Memo: which of the crystals that contain bismuth meets the wanted transverse speed of sound

I am looking for a crystal among 10 crystals that contain bismuth whose transverse speed of sound is 3.397 km/s, give or take 0.070 km/s. Each candidate is calculated separately with PBEsol in VASP.

The mean atomic mass of each candidate is known in advance, as listed here.

| candidate | structure | mean atomic mass (u) |
|---|---|---|
| Si3Bi4 | P-43m | 131 |
| CsBiTe2 | R-3m | 149 |
| Sr2Bi | I4/mmm | 128 |
| Na2NbBiO6 | R3 | 44 |
| NbVBi2O8 | I-4m2 | 57 |
| Nb6BiSb | Pm-3 | 111 |
| K2NbBiO6 | Fm-3m | 48 |
| TiCoBi | half-Heusler | 105 |
| LaBi | rock salt | 174 |
| Bi2TeO2 | I4/mmm | 116 |

Earlier results for crystals that contain bismuth show that those with a higher mean atomic mass mostly have a lower transverse speed of sound. This relation guides the choice among the candidates.

The first calculation, for CsBiTe2, gives a transverse speed of sound of 1.530 km/s. Below the target, so next comes Na2NbBiO6, whose mean atomic mass is lower at 44 u. It gives 3.367 km/s. This crystal meets the criterion, so I stopped after two runs.